Using PET-MAD-S 1.6 in UPET 0.3.1, we calculate the Debye temperature of 13 crystals of space group C2/m one at a time until one reaches 551.8 K, within 20.0 K.

For each candidate, the table below lists the mean nearest-neighbour distance obtained in earlier calculations.

| candidate | mean nearest-neighbour distance (Å) |
|---|---|
| BaSrCd4P4 | 2.753 |
| ZrNb3N4 | 2.199 |
| Cs4RbF5 | 2.919 |
| NbWSi4 | 2.630 |
| TiAl6W | 2.679 |
| Nb2AlN3 | 2.081 |
| Ge4Sn3Te7 | 2.990 |
| Ge3SnS4 | 2.604 |
| Hf3CN2 | 2.262 |
| Na3Li3Br2Cl4 | 2.626 |
| W3Si4Ge2 | 2.594 |
| Hf3Ti2NbC6 | 2.236 |
| Sn2Pb2Te3Se | 3.136 |

For crystals of space group C2/m, earlier results indicate that the Debye temperature is mostly lower where the mean nearest-neighbour distance is larger. This relation helps in choosing which candidate to try.

The first candidate is BaSrCd4P4, and its Debye temperature comes out as 281.7 K.

Being below the target, this result leads us to Hf3CN2, which has a smaller mean nearest-neighbour distance of 2.262 Å. The calculation returns 492.9 K.

Drawing a straight line through the two most recent results, the target corresponds to a mean nearest-neighbour distance of roughly 2.125 Å. Of the candidates left, Nb2AlN3 (2.081 Å) is nearest, and its result is 697.2 K.

A straight line through the last two results puts the target at a mean nearest-neighbour distance of about 2.210 Å. Among the remaining candidates, ZrNb3N4 comes nearest, at 2.199 Å, and it gives 540.0 K.

That crystal meets the target within the tolerance, so the search concludes here, having taken four runs.